Using the unnamed code at the r2SCAN level, we looked for a crystal among 13 crystals of space group R3m whose minimum optical phonon frequency is 61 cm⁻¹, within 4 cm⁻¹, one calculation at a time. From earlier calculations, the candidates have the following mean nearest-neighbour distances:

```
candidate    mean nearest-neighbour distance (Å)
GaBSb2                                    2.3848
Zn5Te4Se                                  2.5862
AlGaIn2As4                                2.5013
Ga5Sb4As                                  2.5917
GaIn3Sb2P2                                2.5784
Cd5Te2S3                                  2.6000
MgSnN2                                    2.0451
Al2Ga3N5                                  1.9101
Zn2CdHgTe4                                2.7119
YSc2InN4                                  2.2997
WMoSi                                     2.6736
Al2GaIn2Sb5                               2.6983
KNbO3                                     2.0648
```

Going by earlier results for crystals of space group R3m, candidates with a larger mean nearest-neighbour distance should mostly have a lower minimum optical phonon frequency, so the choice is made on that basis. Starting with YSc2InN4, we obtain 101 cm⁻¹. Too high. A larger mean nearest-neighbour distance should help, so AlGaIn2As4 (2.5013 Å) comes next, giving 40 cm⁻¹. A straight line through the last two results puts the target at a mean nearest-neighbour distance of about 2.4319 Å. Of those left, GaBSb2 comes nearest (2.3848 Å), and it gives 61 cm⁻¹. So this is the one, and the search is complete after three runs.